The question is at which biaxial strain in the (0001) plane the band gap of Cs6Br4O (R-3c) reaches 1.90 eV, within 0.01 eV. Calculations with PBE in VASP answer it. Only the settings -1.6, -0.8, 0, +0.8 and +1.6 % are available for runs.

Starting at 0 % gives a value of 1.85 eV.

The result is too low. A second point is needed to find the direction. At -1.6 % the value is 1.90 eV.

This lies within the tolerance, and the search ends.